Among 13 elemental crystals, one with a Fermi velocity of 3.6 ×10⁵ m/s, within 0.5 ×10⁵ m/s, was sought. Candidates were calculated one after another with PBE+D3, using CP2K.

The following table lists the volume per atom of every candidate, as obtained in earlier calculations.

| candidate | volume per atom (Å³) |
|---|---|
| Sb (Pm-3m) | 30.12 |
| Ga (fcc) | 18.51 |
| La (bcc) | 36.81 |
| Ga (bcc) | 18.77 |
| Hg (P6/mmm) | 28.42 |
| Sb (hcp) | 30.15 |
| Se (Pm-3m) | 22.31 |
| Al (fcc) | 16.04 |
| Ca (bcc) | 44.21 |
| Cu (fcc) | 11.46 |
| In (Cmce) | 29.75 |
| Sb (bcc) | 27.12 |
| Au (hcp) | 17.19 |

Earlier results for elemental crystals showed that those with a larger volume per atom mostly had a lower Fermi velocity, and this guided the choice of candidates.

The first candidate was In, whose Fermi velocity came out as 6.7 ×10⁵ m/s.

Too high. The search moved to a larger volume per atom and chose La, at 36.81 Å³, which gave 3.3 ×10⁵ m/s.

With this result the crystal sought was found, and no further candidates were calculated.